Target: a volume per atom of 30.675 Å³ for AlSb (zinc blende), within 0.100 Å³. I vary the biaxial strain in the (111) plane and calculate with PBEsol, using VASP 6.6.1. I have no settings other than 0, +1.5, +3 and +4.5 % to work with.

At 0 % the result is 29.337 Å³. I need to correct a value that is too low. Given that stretching a crystal usually gives it more volume, the setting to try is +3 %. It yields 30.619 Å³. That is within the tolerance, so I stop here.